Target: an elastic constant C11 of 103.5 GPa, with a tolerance of 8.0 GPa. Candidates: 10 crystals with the zinc-blende structure. Each is calculated in turn with PBE in ABINIT 10.8.3. We start from the formation energy of each candidate, known from earlier calculations:

| candidate | formation energy (eV/atom) |
|---|---|
| GaN | −0.459 |
| AlN | −1.385 |
| GaP | −0.428 |
| InP | −0.235 |
| AlP | −0.637 |
| GaAs | −0.350 |
| AlSb | −0.175 |
| InAs | −0.238 |
| InN | 0.114 |
| BP | −0.426 |

Earlier results for crystals with the zinc-blende structure show that those with a higher formation energy mostly have a lower elastic constant C11. We use this to guide the choice.

For InP, the first crystal calculated, the elastic constant C11 is 86.5 GPa. The result is below the target, which points to a crystal with a lower formation energy. For GaAs, with a formation energy of −0.350 eV/atom, the value obtained is 99.3 GPa. The value is within the tolerance, so the search ends with this crystal after two runs.